### Share of Ge replaced by Pb as a control on the volume per atom of SnGeSiC (Cm)

Goal: a volume per atom of 21.32 Å³ for SnGeSiC (Cm), within 0.20 Å³, by choice of share of Ge replaced by Pb. The runs are done with LDA in VASP. Only the settings 0, 33.3, 66.7 and 100 % are available for runs.

We start at 66.7 % and obtain 20.66 Å³. Too low, but a single point does not tell the direction. The second run, at 100 %, gives 21.45 Å³. This meets the target of 21.32 Å³ within the tolerance, and the search stops.